Which of 10 crystals of two elements has a band gap of 4.73 eV, within 0.10 eV? To answer this, candidates are calculated one after another with MS2 in GPAW 26.7.0. All structures used here had first been relaxed with LDA. The following table gives the known mean atomic mass of each candidate.

```
candidate          mean atomic mass (u)
AlP (wurtzite)                     29.0
AlAs (wurtzite)                    51.0
Ag2F (CdI2 type)                   78.2
Ta2O5 (C2/m)                       63.1
CuH2 (rutile)                      21.9
AlN (wurtzite)                     20.5
HfS2 (Pca2_1)                      80.9
AlSb (wurtzite)                    74.4
ZnS (zinc blende)                  48.7
Ta2O5 (I4/mmm)                     63.1
```

The choice was guided by earlier results for crystals of two elements, among which those with a higher mean atomic mass mostly have a smaller band gap. Starting with Ta2O5 (I4/mmm), the calculated band gap is 1.91 eV. Too low, so a crystal with a lower mean atomic mass is tried: AlN, at 20.5 u, which gives 4.73 eV. The search stopped here, since this crystal gives the required value within the tolerance.